Target: a band gap of 2.86 eV, within 0.10 eV, among 9 crystals of three elements. Each candidate is calculated separately with PBEsol in Quantum ESPRESSO 7.5. Lattice parameters and atomic positions come from an earlier relaxation with r2SCAN. For all candidates the mean atomic mass is available in advance, as listed below.

| candidate | structure | mean atomic mass (u) |
|---|---|---|
| Zn2Cd3Te5 | Imm2 | 110.6 |
| ZnPb2Te3 | I4/mmm | 143.8 |
| W2MoSn6 | C222 | 130.7 |
| ZrHfC2 | P4/mmm | 73.4 |
| CaCO3 | Pnma | 20.0 |
| Rb2PtI6 | Fm-3m | 125.3 |
| ZrTa2C3 | C2/m | 81.5 |
| Mg5ZnO6 | P4/mmm | 23.6 |
| SrCu2O2 | I4_1/amd | 49.3 |

The selection uses a trend seen in earlier results for crystals of three elements: a higher mean atomic mass mostly comes with a smaller band gap.

W2MoSn6 is taken first. Result: 0.00 eV. The result is too low. SrCu2O2, with a lower mean atomic mass of 49.3 u, follows and gives 1.76 eV. Too low. Moving to a lower mean atomic mass, CaCO3 (20.0 u) is calculated next and gives 4.77 eV. Since the result exceeds the target, the search turns to Mg5ZnO6, whose mean atomic mass is higher, at 23.6 u. Its result is 2.82 eV. This meets the target within the tolerance, and the search among the crystals ends here.